The 13 crystals of space group P-3m1 that contain silver considered here are calculated one at a time with PBE+D3(BJ) in VASP, until one gives a mean nearest-neighbour distance of 3.025 Å within 0.040 Å. The candidates and their known mean atomic masses are listed here.

\begin{tabular}{lr}
\hline
candidate & mean atomic mass (u) \\
\hline
Ti3AgSe6 & 73 \\
VAg2F6 & 42 \\
ZnAg2SiO4 & 47 \\
ZnAg2SiS4 & 55 \\
CuAg5Sn6 & 110 \\
ZnAg2SiSe4 & 78 \\
AgAu3 & 175 \\
In3Ag & 113 \\
AgSn3 & 116 \\
Li2Ag4Se3 & 76 \\
CoAg2GeO4 & 51 \\
MnAg2SiO4 & 45 \\
InAgI4 & 122 \\
\hline
\end{tabular}

The choice is guided by earlier results for crystals of space group P-3m1 that contain silver, in which a higher mean atomic mass is mostly accompanied by a larger mean nearest-neighbour distance.

The search begins with ZnAg2SiO4, which gives 1.978 Å.

With the result below the target, InAgI4 follows, having a mean atomic mass of 122 u, which is higher. Its result is 3.013 Å.

That result is within the tolerance, and this crystal is therefore the one sought.